### Search over biaxial strain in the (001) plane for the volume per atom of NiPtSiGe (Pm)

Target: a volume per atom of 14.376 Å³ for NiPtSiGe (Pm), within 0.030 Å³. Setting varied: biaxial strain in the (001) plane. Method: PET-MAD-S 1.6 in UPET 0.3.1. The data set covers -2.4, -1.2, 0, +1.2 and +2.4 % and no other settings.

The search begins at 0 %, with a result of 14.231 Å³. Because stretching a crystal usually gives it more volume, a value that is too low calls for a move to +1.2 %. The run with +1.2 % gives 14.392 Å³. This is close enough to 14.376 Å³. The search is complete.